Find the biaxial strain in the (001) plane at which MgZn4O5 (I-4) has a mean nearest-neighbour distance of 2.0024 Å, within 0.0007 Å. The runs use MACE-MPA-0 in MACE. The available settings are limited to -2, -1, 0, +1 and +2 %.

Run 1, at -2 %, gives 1.9881 Å. The value is too low. We know that stretching a crystal usually moves its atoms apart, so 0 % is the setting to try, and it yields 1.9955 Å.

A straight line through the last two runs reaches the target at about +1.9 %. The nearest available setting is +2 %, which gives 2.0020 Å. This is within the tolerance, and the search stops here, after three runs.